Target: a maximum gap near the Fermi level of 0.33 eV, within 0.06 eV, among 11 point defects in crystals that contain indium. Candidates were calculated one by one with PBEsol in VASP. The table gives the distance to the site's neighbours of each candidate, taken from earlier calculations.

```
candidate    crystal structure                                           defect  mean distance to neighbours (Å)
ScIn3O6                     R3                       Hg-doped, cell of 40 atoms                            2.302
Al2GaInO6                   Cm                       Cl-doped, cell of 30 atoms                            2.479
AlInAs2                  P-4m2                       Pb-doped, cell of 32 atoms                            2.763
Al3In2AsP4                 R3m                       Mg-doped, cell of 40 atoms                            2.487
GaInO3                     R-3                                           25% Pb                            2.288
NbInC2                  P6_3mc                        P-doped, cell of 32 atoms                            2.426
AlIn3As4                 P-43m                       Ti-doped, cell of 32 atoms                            2.505
In2CdSe4                  Aem2                                         12.5% Sn                            2.696
Al2Ga2InAs5                R3m                       Zn-doped, cell of 30 atoms                            2.440
ScInCu2O4                P-3m1                       Cl-doped, cell of 32 atoms                            2.220
ScAl2InN4                  I-4  12.5% Cd, −1% biaxial strain in the (001) plane                            2.204
```

For point defects in crystals that contain indium, earlier results show that a larger distance to the site's neighbours mostly goes with a smaller maximum gap near the Fermi level. The choice of candidate follows this.

We began with Zn-doped Al2Ga2InAs5, which gives 0.54 eV.

The value is too high, so the next candidate, Mg-doped Al3In2AsP4, has a larger distance to the site's neighbours (2.487 Å). It yields 1.21 eV.

The result for Mg-doped Al3In2AsP4 moved away from the target, against the rule of thumb, so the distance to the site's neighbours is not all that counts. The search continues. A larger distance to the site's neighbours is sought next because the value is too high, and In2CdSe4 with 12.5% Sn, with a distance to the site's neighbours of 2.696 Å, gives 0.43 eV.

A linear estimate from the last two points suggests a distance to the site's neighbours near 2.723 Å. The closest remaining candidate is Pb-doped AlInAs2, at 2.763 Å, giving 0.29 eV.

So this is the one, and the search is complete after four runs.